The search looked for a Young's modulus of 60.80 GPa, within 1.00 GPa, among 16 crystals that contain sulfur. Each candidate was calculated in turn in SevenNet at the SevenNet-0+D3(BJ) level.

Below, each candidate is listed with its volume per atom, taken from earlier calculations.

```
candidate	structure	volume per atom (Å³)
Bi4Se3S3	C2/m	27.0
W2MoSe3S3	Cm	18.7
CdCS3	R-3c	19.8
Hf3Se2S4	Cm	22.2
CaWS4	I4_1/a	23.3
Zr3HfS8	I-42m	20.1
PtSn2S6	C2/m	20.7
Sb2S3	R-3m	23.6
HfSn3SeS7	P3m1	22.4
MgZnCd2S4	P3m1	23.0
CuBSeS	P-4	15.1
BaSeS	Cc	30.9
Sn3Se4S2	Cm	23.9
Hf3Se2S4	P-3m1	22.2
Mo2TeS3	Imm2	19.5
Ga8Se7S	P3m1	24.4
```

The choice of candidates followed earlier results for crystals that contain sulfur, in which a larger volume per atom mostly came with a lower Young's modulus.

The search began with Bi4Se3S3, which gave 41.20 GPa. The value lay below the target, so HfSn3SeS7, with a smaller volume per atom (22.4 Å³), followed. It gave 46.77 GPa. To raise the value, Mo2TeS3 was calculated next, its volume per atom being 19.5 Å³ and thus smaller. The result was 45.82 GPa. The value for Mo2TeS3 ran against the rule of thumb. The volume per atom was therefore not the only factor. Since the value fell short of the target, the next candidate was CuBSeS, with a smaller volume per atom of 15.1 Å³. Its result was 85.19 GPa. From the last two results, a straight line gave a volume per atom of about 17.8 Å³ for the target. W2MoSe3S3, at 18.7 Å³, was the nearest remaining crystal and gave 60.36 GPa. The search ended here, since this was the crystal that had been sought.